The goal is the biaxial strain in its plane that brings the ionisation energy of Bi2S3 (single layer) to 6.38 eV, within 0.01 eV. We calculate with LDA in GPAW 26.7.0. The data set contains runs at -2, -1, 0, +1 and +2 % only.

A first run at 0 % returns 6.50 eV. Too high, but one run leaves the direction unknown. We therefore run at +1 %, which yields 6.54 eV.

The last two runs, joined by a straight line, point to about -3.0 %. The closest available setting, -2 %, gives 6.38 eV. With this result inside the tolerance, the search is complete.